Here we look for a crystal among 14 crystals that contain lanthanum with a bulk modulus of 127.43 GPa, within 3.00 GPa, calculating the bulk modulus with PET-OMAD-S in UPET candidate by candidate. The table below lists the volume per atom of each candidate, taken from earlier calculations.

| candidate | structure | volume per atom (Å³) |
|---|---|---|
| La2ZnPtGe2 | P-6m2 | 22.5 |
| LaCo2Si2 | I4/mmm | 15.5 |
| LaPb3S4 | Pm-3m | 25.7 |
| La3SeS2 | Immm | 25.5 |
| KLaAl2As2 | Pm | 30.5 |
| La2PTe | P4/mmm | 29.9 |
| LaRu4As12 | Im-3 | 18.1 |
| La2Hg3Pt3 | Amm2 | 22.1 |
| La2CdPb | Amm2 | 31.7 |
| LaMg3Si2 | P6/mmm | 21.5 |
| LaYRu6B4 | P6/mmm | 13.1 |
| LaInGe | P6_3/mmc | 25.9 |
| LaAlSi | I4_1md | 22.3 |
| La2O3 | R-3c | 18.0 |

Earlier results for crystals that contain lanthanum show that those with a larger volume per atom mostly have a lower bulk modulus, which helps guide the choice.

A first calculation for LaPb3S4 yields a bulk modulus of 59.52 GPa. Since the result is below the target, a crystal with a smaller volume per atom comes next. La2O3, at 18.0 Å³, gives 69.11 GPa. The value falls short, so the search turns to LaYRu6B4, whose volume per atom is smaller at 13.1 Å³. Its result is 216.70 GPa. From a straight line through the last two points, the target corresponds to a volume per atom of roughly 16.1 Å³. Among the remaining crystals, LaCo2Si2 with 15.5 Å³ comes closest. It gives 125.64 GPa. That is close enough to 127.43 GPa, which makes this the crystal the search was after.